At which biaxial strain in the (0001) plane does the band gap of GaBN2 (P3m1) reach 3.098 eV, within 0.010 eV? Calculations with PBEsol in VASP are used to answer this question. Within this study, a crystal can be computed at -2, -1, 0, +1 and +2 % only.

At 0 %, the starting point, the calculation returns 3.319 eV.

Because the value is above the target and its trend is not yet known, the next run is placed at −1 %. It gives 3.231 eV.

The two latest results, joined by a straight line, suggest about −2.5 %. At −2 %, the closest available value, the calculation gives 3.100 eV.

With this result inside the tolerance, the search is complete after three runs.